The search covers 9 crystals of space group Pmm2, with a target density of 7.0 g/cm³ and a tolerance of 0.2 g/cm³. The density of one candidate at a time is calculated with CHGNet 0.3.0 in the chgnet package.

The candidates and their known mean atomic mass are as follows.

```
candidate,mean atomic mass (u)
MnCoB4,26
NbCrN2,43
ScTaPb2O6,74
BaSn2PbO6,68
FeNi2Ir,91
WSnO5,55
VSn11O24,48
NaY2Zn8In,70
TaNbWMoN4,76
```

The choice of candidates follows a trend seen in earlier results for crystals of space group Pmm2, where a higher mean atomic mass mostly goes with a higher density.

For BaSn2PbO6, the first candidate, the density comes out as 7.8 g/cm³. The value lies above the target, so WSnO5, whose mean atomic mass is lower at 55 u, is calculated next. It gives 6.9 g/cm³. The target of 7.0 g/cm³ is met by WSnO5, at 6.9 g/cm³. The search took two runs.